Which biaxial strain in the (001) plane gives CsPbCl3 (cubic perovskite) a band gap of 2.93 eV, within 0.04 eV? We find out by calculation with G0W0@LDA in ABINIT. The crystal structures were relaxed beforehand with PBEsol. Only the settings -3, -2, -1 and 0 % are open to us.

The first run, at -3 %, gives 2.60 eV. The first run used an extreme setting. Its value is too low. Only settings on one side remain. The next run uses -1 %. It gives 3.01 eV. One result at -3 % and one at -1 % enclose the target. The next setting, -2 %, lies in between. It yields 2.82 eV. Consider the neighbours -2 % and -1 %. One result lies below 2.93 eV, the other above. Both lie outside the tolerance. The closer of the two is -1 %, at 3.01 eV. Drawing a straight line between them gives about -1.4 % for the target.